The target is a minimum direct gap of 2.663 eV for SnS2 (CdI2 type), within 0.010 eV. We calculate with HSE06@PBE in GPAW 26.7.0 to locate the number of layers that gives it. Before these calculations, we relax the crystal structures with PBE+D3(BJ). Runs are available at 1, 2, 3 and 5 layers and at no other setting.

The search begins at 3 layers, which gives 2.529 eV. The result is too low. One point does not fix the direction, so we test 2 layers, which yields 2.547 eV.

Since the last step goes the right way but stops short, we move on to 1 layer and get 2.661 eV. That meets the target of 2.663 eV within the tolerance, and the search stops after three runs.